I ask at which share of Ti replaced by Zr the lattice parameter a of HfTi3O8 (C2/m) reaches 9.282 Å, within 0.020 Å, and answer this with PBEsol calculations in VASP. The settings available to me were 0, 33.3, 66.7 and 100 %, and I have no results in between.

At 100 %, the first calculation yields 9.686 Å. My first result, obtained at one limit of the settings, exceeded the target. With only one direction left to explore, I ran 66.7 % next and obtained 9.514 Å. A straight line through the last two runs reaches the target at about 22 %. The nearest available setting is 33.3 %, which gives 9.364 Å. Drawing a straight line through the two most recent results, I place the target at about 15 %. The calculation at 0 %, the closest setting available, yields 9.270 Å. This is close enough to 9.282 Å to meet the tolerance, and I stopped there.